Among 12 crystals that contain oxygen, I searched for the one whose refractive index at 589 nm with excitons is 2.09, with a tolerance of 0.03. I calculated the refractive index at 589 nm with excitons for each candidate in turn using HSE06+BSE in VASP. Before these calculations, I had relaxed the crystal structures with HSE06.

Before calculating anything, I listed the known mean atomic mass of every candidate.

```
candidate,mean atomic mass (u)
LiAgB2O4 (I-4),25
YVO4 (I4_1/amd),34
Na2CO3 (P6_3/mcm),18
SrTiO3 (R-3c),37
SiO2 (rutile),20
TiO2 (Pnma),27
LaLuGa2O6 (R32),55
Ca3NbVO8 (Cm),30
Mg2GeO4 (I-42d),26
Sr3CaO4 (Pm-3m),46
TiSiO4 (F-43m),23
BaZnO2 (Cmcm),59
```

Since earlier results for crystals that contain oxygen show that a higher mean atomic mass mostly means a higher refractive index at 589 nm with excitons, I used the mean atomic mass to decide where to look next. My first calculation was for SiO2, with a result of 1.81. To bring the result up, I went to YVO4, which has a higher mean atomic mass (34 u). Its result was 2.10. So this is the crystal I was searching for, and I stopped at this point.